The goal is to find the pressure that brings the mean nearest-neighbour distance of TaCrS4 (P-6m2) to 2.3837 Å, with a tolerance of 0.0008 Å. Each run is a rev-vdW-DF2 calculation in VASP. You can only run the calculation at the following settings: 0, 0.5, 1 and 2 GPa.

The calculation at 0 GPa comes out at 2.3896 Å. The current value is too high. We know that pressure usually brings the atoms closer together. That points to 0.5 GPa as the next setting, and it gives 2.3874 Å. The linear estimate from the last two runs is about 1.34 GPa. Of the available settings, 1 GPa is nearest. It gives 2.3853 Å. We are closer now, but still short of the target. Going further to 2 GPa gives 2.3813 Å. The search ends without a match. The target of 2.3837 Å lies between the results for 1 GPa and 2 GPa, which are neighbours among the available settings, and both miss the tolerance. Of the two, 1 GPa comes closest with 2.3853 Å. Drawing a straight line between them puts the target at about 1.40 GPa.

The table below lists all the runs described above, in the order in which they were made.

| pressure (GPa) | mean nearest-neighbour distance (Å) |
|---|---|
| 0 | 2.3896 |
| 0.5 | 2.3874 |
| 1 | 2.3853 |
| 2 | 2.3813 |